We searched for the pressure that brought the density of TiO2 (I4_1/amd) to 4.15 g/cm³, within 0.01 g/cm³, using PBEsol calculations in Quantum ESPRESSO 7.5. The available settings were 0, 3, 6, 9 and 12 GPa, and no runs were made at other values.

The search began with a run at 0 GPa and a result of 3.90 g/cm³.

So far the value had been too low. It is established that pressure raises the density, so 6 GPa was chosen for the next run, and it gave 4.03 g/cm³.

From the last two runs, a linear estimate placed the target near 11.5 GPa. We used the closest available setting, 12 GPa, and obtained 4.15 g/cm³.

This met the requirement, and no further runs were made.